The minimum direct gap of 10 films with (001) faces is computed candidate by candidate at the r2SCAN level in the unnamed plane-wave code until a value of 1.964 eV within 0.100 eV is obtained.

Earlier calculations provide the mean nearest-neighbour distance of every candidate, and these values are collected below.

| candidate | crystal structure | film | mean nearest-neighbour distance (Å) |
|---|---|---|---|
| ZnSnO3(001) | C2/m | 17.6 Å | 1.95 |
| KAgSiO3(001) | C2/c | 10.0 Å | 1.86 |
| HfTe2(001) | Fd-3m | 8.4 Å | 2.82 |
| Ag2SeO4(001) | Fddd | 12.5 Å | 1.86 |
| PbSe(001) | rock salt | 12.5 Å | 2.86 |
| InCl(001) | Cmcm | 15.8 Å | 2.80 |
| MoPbO4(001) | I4_1/a | 6.0 Å | 1.89 |
| KNa2SbS4(001) | I-42m | 7.8 Å | 2.58 |
| PbSeO3(001) | P2_1/m | 6.4 Å | 1.85 |
| TaInO4(001) | P2/c | 7.8 Å | 1.93 |

For films with (001) faces, it is known from earlier results that the minimum direct gap is mostly smaller where the mean nearest-neighbour distance is larger. This relation is applied when candidates are chosen.

1. For MoPbO4(001), chosen as the starting candidate, the minimum direct gap is found to be 3.608 eV.
2. Since this result is too high, a crystal with a larger mean nearest-neighbour distance is selected next: KNa2SbS4(001), with 2.58 Å, which gives 2.882 eV.
3. The result lies above the target, and the next candidate is therefore PbSe(001), whose mean nearest-neighbour distance is larger at 2.86 Å. A value of 1.379 eV is obtained.
4. Linear estimation based on the last two results indicates a mean nearest-neighbour distance of roughly 2.75 Å. The candidate nearest to this, InCl(001) at 2.80 Å, results in 1.937 eV.

The target of 1.964 eV is thus met by this crystal, and no further candidates were examined.